# Dependence of the band gap of BeO (wurtzite) on the uniaxial strain along y

The question is at which uniaxial strain along y the band gap of BeO (wurtzite) reaches 7.73 eV, within 0.02 eV. Calculations with PBE in the unnamed code provide the answer. Calculations are available only at -5.69, -3.33, 0 and +0.87 %, so the search is confined to these settings.

A first run at +0.87 % produces 7.35 eV. With the first run placed at one end of the range of settings and its result too low, the remaining candidates all lay on one side, and the following run, at 0 %, gave 7.45 eV. According to a linear estimate from the last two runs, the target lies near -2.44 %. At -3.33 %, the nearest setting available, the calculation yields 7.66 eV. The last step went in the right direction but not far enough, so the next calculation is made further on, at -5.69 %. It gives 7.74 eV. That result falls within the tolerance, which brought the search to an end.